# Among crystals that contain rubidium, one with the right electronic permittivity

To find which of 12 crystals that contain rubidium reaches an electronic permittivity of 4.9, to within 0.1, the candidates go through PBEsol calculations in Quantum ESPRESSO one at a time.

From earlier calculations, the minimum direct gap of each candidate is already known:

```
candidate                  minimum direct gap (eV)
Rb2S (P6_3/mmc)                              2.057
RbH (rock salt)                              2.695
RbAu3Se2 (P-3m1)                             1.569
RbAsF6 (R-3)                                 4.952
Rb2PdF6 (Fm-3m)                              2.238
RbCaF3 (cubic perovskite)                    6.643
CsRbNaYCl6 (F-43m)                           5.056
Cs3RbI4 (Im-3m)                              3.514
RbAuSe (Cmcm)                                1.956
RbNbO3 (Amm2)                                2.970
Rb3Sb2Cl9 (P321)                             2.397
RbLiSe (P4/nmm)                              2.441
```

Earlier results for crystals that contain rubidium show that those with a larger minimum direct gap mostly have a lower electronic permittivity. This guides the choice of the next candidate.

Calculated first, Rb2PdF6 yields an electronic permittivity of 2.3. The result is too low. Aiming higher, we pick a candidate with a smaller minimum direct gap, namely RbAu3Se2 with 1.569 eV, and obtain 7.5. A straight-line estimate from the last two runs calls for a minimum direct gap of around 1.903 eV. Next comes RbAuSe, the nearest remaining candidate at 1.956 eV, which gives 4.9. This crystal meets the target, and the search stops here.